# The shear modulus of crystals that contain barium compared with a target value

Which of 10 crystals that contain barium has a shear modulus of 59 GPa, within 3 GPa? The shear modulus is calculated for one candidate at a time, with PBEsol in GPAW.

The formation energy of each candidate, known from earlier calculations, is listed in the following table.

| candidate | structure | formation energy (eV/atom) |
|---|---|---|
| Ba2TiPbO6 | P4mm | -2.47 |
| BaZr2PbO6 | P4/mmm | -2.94 |
| Ba3GeTe4 | Pm-3m | -1.18 |
| BaCl2 | P-62m | -2.63 |
| Ba2TeS5 | Cmm2 | -1.14 |
| BaAg2S2 | P-3m1 | -0.90 |
| BaSrZrTiO6 | F-43m | -3.28 |
| BaZrO3 | cubic perovskite | -3.38 |
| KBaNbPbO6 | F-43m | -2.20 |
| Ba2BiPO6 | Fm-3m | -2.21 |

A trend known from earlier results for crystals that contain barium was used: a higher formation energy mostly goes with a lower shear modulus. The calculation for the first candidate, BaZr2PbO6, yields 87 GPa. With the result too high, KBaNbPbO6 is taken next, as its formation energy of -2.20 eV/atom is higher. It gives 83 GPa. The last value lies above the target. Moving to a higher formation energy, Ba3GeTe4 (-1.18 eV/atom) is calculated, and 17 GPa is obtained. For the formation energy, the data obtained so far and the rule guiding the search place the wanted crystal between -2.20 eV/atom and -1.18 eV/atom. No untried candidate is found in this range, and the search is therefore closed without a match. Across three runs, the result nearest to 59 GPa was recorded for KBaNbPbO6, at 83 GPa.